Runs with PBE in SIESTA 5.4.2 were used to locate the pressure at which the lattice parameter a of Na3In (I4/mmm) equals 4.507 Å to within 0.020 Å. Only 0, 2, 4 and 6 GPa are available as settings for the runs.

I started at 4 GPa, which gives 4.598 Å. So far the value is too high. The next setting follows from the fact that pressure usually shortens the lattice parameters, which points to 6 GPa. Its result is 4.505 Å.

That is within the tolerance, so the search stops here. Interpolated, the exact target of 4.507 Å corresponds to about 5.96 GPa.